Finding the biaxial strain in the (001) plane that gives Ga2CuAgSe4 (I-4) a target in-plane stress

Which biaxial strain in the (001) plane gives Ga2CuAgSe4 (I-4) an in-plane stress of -1.081 GPa, within 0.100 GPa? We address this with SevenNet-l3i5 calculations in SevenNet. Calculations are available only at -2, -1, +1 and +2 %.

The first run, at +1 %, gives 0.534 GPa. The result to date is too high. The next step follows from the fact that more stretching needs more tensile stress. Setting -1 % gives -0.559 GPa. A linear estimate from the last two runs points to about -2.0 %. We run the closest available setting, -2 %. This yields -1.147 GPa. With this result inside the tolerance, the search stops.

The following table records each run in the sequence in which it was carried out.

```json
[
  {"strain (%)": 1, "in-plane stress (GPa)": 0.534},
  {"strain (%)": -1, "in-plane stress (GPa)": -0.559},
  {"strain (%)": -2, "in-plane stress (GPa)": -1.147}
]
```